The task is to find the pressure at which the change in volume per atom of HfWO5 (I4mm) reaches −4.5 %, within 0.2 %. We answer this with PBE calculations in Quantum ESPRESSO. The available settings are 1.5, 3, 4.5 and 6 GPa. Calculations at any other setting cannot be requested.

The search begins with a run at 4.5 GPa, which gives −3.5 %. The value is too high. With only one run we cannot tell the direction, so we try 1.5 GPa next and get −1.2 %.

A straight line through the last two runs reaches the target at about 5.8 GPa. The nearest setting available is 6 GPa, which gives −4.6 %. With that, the target is reached within the tolerance and the workflow stops.

For reference, all of the runs are collected here in the order they were carried out.

```
pressure (GPa)	change in volume (%)
4.5	-3.5
1.5	-1.2
6	-4.6
```